Using r2SCAN+D3(BJ) in VASP, we calculate the minimum direct gap of 11 crystals that contain zinc one by one until one comes within 0.10 eV of 2.50 eV. We relaxed the structures with PBEsol first and then ran the calculations on them. Known mean atomic mass of the candidates:

<table>
<tr><th>candidate</th><th>structure</th><th>mean atomic mass (u)</th></tr>
<tr><td>ZnHgSe2</td><td>P6_3mc</td><td>106.0</td></tr>
<tr><td>ZnSiH2O4</td><td>Pm</td><td>19.9</td></tr>
<tr><td>Zn2AsI</td><td>R3m</td><td>83.1</td></tr>
<tr><td>Mg5ZnO6</td><td>P-3m1</td><td>23.6</td></tr>
<tr><td>Mg2ZnCdO4</td><td>Amm2</td><td>36.3</td></tr>
<tr><td>MgZnO2</td><td>Cm</td><td>30.4</td></tr>
<tr><td>ZnGe2SnN4</td><td>Cm</td><td>48.2</td></tr>
<tr><td>ZnN2O6</td><td>Pa-3</td><td>21.0</td></tr>
<tr><td>Zn5SeS4</td><td>Cm</td><td>53.4</td></tr>
<tr><td>Zn5TeS4</td><td>I-4m2</td><td>58.3</td></tr>
<tr><td>Zn5TeSe2S2</td><td>Imm2</td><td>67.7</td></tr>
</table>

The choice is guided by a trend seen in earlier results for crystals that contain zinc: the ones with a higher mean atomic mass mostly have a smaller minimum direct gap. Starting with Zn2AsI, we get 0.81 eV. The result is below the target, so we move to a lower mean atomic mass and try ZnGe2SnN4, at 48.2 u. It gives 1.11 eV. That is too low, so we pick a crystal with a lower mean atomic mass next: ZnSiH2O4, whose mean atomic mass is 19.9 u. It gives 4.28 eV. A straight line through the last two results puts the target at a mean atomic mass of about 35.8 u. Of the candidates left, Mg2ZnCdO4 comes nearest (36.3 u), and it gives 2.02 eV. A linear estimate from the last two results points to a mean atomic mass of roughly 32.8 u. The closest remaining candidate is MgZnO2, at 30.4 u, which gives 2.47 eV. This is close enough to the target of 2.50 eV, so the search ends with this crystal after five runs.